Sought: the biaxial strain in the (001) plane that gives W3MoO12 (Pmm2) a mean nearest-neighbour distance of 1.8177 Å, within 0.0010 Å. All runs were made with r2SCAN in the unnamed plane-wave code. No settings other than -1.6, -0.8, 0, +0.8 and +1.6 % were considered in the calculations.

The value obtained in the first run, at 0 %, is 1.8104 Å. The next run used +0.8 %, which gave 1.8179 Å. This setting was chosen on the side indicated by physics, since stretching a crystal usually moves its atoms apart and the preceding value was too low. The deviation from the target is within the tolerance. The search was therefore closed. From an interpolation between the runs, exactly 1.8177 Å is expected at about +0.779 %.